Calculations with r2SCAN in GPAW 26.7.0 were used to find the biaxial strain in the (001) plane that brings the minimum direct gap of MgZnAl4O8 (Cm) to 4.07 eV within 0.01 eV. Within this data set, the setting takes the values -1.5, -0.75, 0, +0.75 and +1.5 % only.

The search starts at 0 %, with a result of 4.11 eV. As the value is above the target and its dependence on the setting is not yet known, a further run was made at +1.5 %, yielding 4.04 eV. A straight line through the last two runs reaches the target at about +0.86 %. The nearest available setting is +0.75 %, which gives 4.08 eV. This value lies within the tolerance of the target, and the search stops here.